Aim: find the biaxial strain in the (010) plane at which Co2MoB4 (Immm) has an in-plane stress of -22.52 GPa, within 2.00 GPa. The runs use AM05 in VASP. The set-up allows -3, -1.5, +1.5 and +3 % only, so any answer has to come from one of these.

We begin at -1.5 %, which gives -10.53 GPa.

Because more stretching needs more tensile stress, and the current value is too high, -3 % is the setting to try next. It gives -22.47 GPa.

That is within the tolerance of the target, so the search stops here after two runs.